Finding the biaxial strain in the (100) plane that gives TiNb2Co8Mo (P-4m2) a set net spin moment per atom

We calculate the net spin moment per atom of TiNb2Co8Mo (P-4m2) with PBE in VASP 6.6.1 at several values of the biaxial strain in the (100) plane until it equals 0.27 μB within 0.01 μB. The search is restricted to the settings -2, -1, 0, +1 and +2 %.

The first run, at 0 %, gives 0.33 μB.

This is too high. To find the direction, a second run at +2 % gives 0.41 μB.

Wrong direction, so the next run goes to the other side, at -1 %: 0.30 μB.

The last two runs, joined by a straight line, point to about -1.8 %. At -2 %, the closest available, the result is 0.27 μB.

This lies within the tolerance. Done after four runs.